For MgZnCd3Te5 (Cm), the biaxial strain in the (001) plane is varied until the in-plane stress comes to 0.512 GPa within 0.100 GPa, with each run calculated by PBEsol in VASP. The available settings are -2, -1, +1 and +2 %, and runs at settings in between are not possible.

The first run, at -1 %, gives -0.548 GPa. Our value at this stage is too low, and more stretching needs more tensile stress. The next setting is therefore +2 %, with a result of 1.039 GPa. The linear estimate through the last two points is about +1.0 %. At +1 %, the nearest setting available, the result is 0.530 GPa. This lies within the tolerance, so the search ends here.